Let us find the biaxial strain in the (11-20) plane at which ZrWC (P3m1) reaches a density of 11.13 g/cm³, to within 0.01 g/cm³. We try settings one at a time, calculating each with the chgnet package at the CHGNet 0.3.0 level. Keep in mind that results can be obtained for -2.25, -1.5, -0.75 and 0 % only, so those are the settings we can check.

We start at 0 %. The result is 11.00 g/cm³. So far the result is too low. Here it helps that stretching a crystal usually lowers its density. Following that, we move to −1.5 %, which gives 11.14 g/cm³. That is close enough to the target of 11.13 g/cm³, and we can stop.